The target is a minimum direct gap of 3.88 eV, within 0.10 eV. There are 10 crystals that contain hafnium to choose from. Each is calculated in turn with AM05 in SIESTA.

Earlier calculations report the formation energy for all candidates. The values are collected in the following table.

| candidate | formation energy (eV/atom) |
|---|---|
| HfGeO4 (P-42_1m) | −2.547 |
| HfTiO4 (P-4m2) | −3.259 |
| HfO2 (I4_1/amd) | −3.550 |
| BaSr2Hf3O9 (P4/mmm) | −3.542 |
| BaMgHfTiO6 (F-43m) | −2.974 |
| HfSiO4 (P-4m2) | −2.683 |
| HfO2 (Pca2_1) | −3.587 |
| BaSr2Hf3O9 (P-3m1) | −3.540 |
| HfSi2GeO8 (Cm) | −2.440 |
| HfNb2GeO8 (Cm) | −2.558 |

We choose candidates using a trend in earlier results for crystals that contain hafnium. In these, the minimum direct gap is mostly smaller when the formation energy is higher.

HfO2 (I4_1/amd) is the first candidate. It gives 4.59 eV. Since the value is too high, we move to a higher formation energy. The candidate is HfTiO4 (−3.259 eV/atom), which gives 2.41 eV. A straight line through the last two results puts the target at a formation energy of about −3.455 eV/atom. Of the candidates left, BaSr2Hf3O9 (P-3m1) comes nearest, with −3.540 eV/atom. It gives 3.81 eV. The value fits the target within the tolerance. The search ends after three runs.